We searched for the strain along [001] under uniaxial stress that brought the volume per atom of Pb2SeS (P4/mmm) to 28.607 Å³, within 0.030 Å³, using PBE calculations in VASP. Runs could be carried out only at 0, +0.8, +1.6 and +2.4 %.

A first run was made at +0.8 %. It gave 28.794 Å³.
The result was too high, and it is known that stretching a crystal usually gives it more volume. The search therefore moved to 0 %, which gave 28.616 Å³.
This was close enough to the target, and we stopped the search at that point.